### Control of the pressure of CeO2 (fluorite) through the volume per atom

At what volume per atom does the pressure of CeO2 (fluorite) come to 0 GPa, within 1 GPa? Calculations with revPBE in the unnamed code provide the answer. Only a fixed set of settings could be run, namely 13.193, 13.546, 13.595, 13.822, 14.098 and 14.375 Å³.

The first run, at 13.595 Å³, gave 3 GPa. The last result was too high, and because a smaller volume means a higher pressure, the following run used 14.375 Å³. It returned −6 GPa.

According to a linear estimate, the target lies at about 13.855 Å³. The run at 13.822 Å³, as close to this as the settings allow, gave 0 GPa. With this value inside the tolerance, I ended the search, having made three runs.